We want the strain along [010] under uniaxial stress at which the volume per atom of Si2GeSnO8 (Pmmm) reaches 9.42 Å³, within 0.01 Å³. PBEsol calculations in VASP 6.6.1 answer this. We can run the calculation only at 0, +0.5, +1 and +1.5 %.

Run one uses 0 % and yields 9.32 Å³. Physics points the way here: stretching a crystal usually gives it more volume. With the value too low, we pick +0.5 %. The result is 9.36 Å³. We are closer but not there. So we continue to +1 % and get 9.39 Å³. Fit a straight line to the last two points. It predicts the target at about +1.50 %. At +1.5 %, the nearest setting, we obtain 9.42 Å³. This lies within the tolerance of the target, so the search ends.

Each run from the steps above has one row in the table. The rows follow the order of the runs.

\begin{tabular}{lr}
\hline
strain (\%) & volume per atom (Å³) \\
\hline
0 & 9.32 \\
0.5 & 9.36 \\
1 & 9.39 \\
1.5 & 9.42 \\
\hline
\end{tabular}